We search 9 crystals that contain boron for a minimum direct gap of 2.078 eV, within 0.200 eV. The calculations use HSE06 in VASP. One candidate is done at a time. Structures: relaxed first with PBEsol, a separate method. For each candidate the mean atomic mass is available in advance:

```
candidate   structure  mean atomic mass (u)
B3PN2            Imm2                  15.2
BN           wurtzite                  12.4
B6P              R-3m                  13.7
AlB3N4           P3m1                  14.4
ScAl2BN4           Pm                  20.7
LaSc3B4O12        R32                  25.5
BN          NiAs type                  12.4
CuBO2           I-42d                  26.6
AlB2Sb2As        P3m1                  61.2
```

Earlier data on crystals that contain boron help here. Those with a higher mean atomic mass tend to have a smaller minimum direct gap. So the mean atomic mass points to the next candidate.

For BN (wurtzite), the first candidate, the calculation gives 9.968 eV. The result is above the target. So the next pick is AlB2Sb2As, with a higher mean atomic mass of 61.2 u. It gives 2.029 eV. That is close enough to 2.078 eV. This crystal is the answer.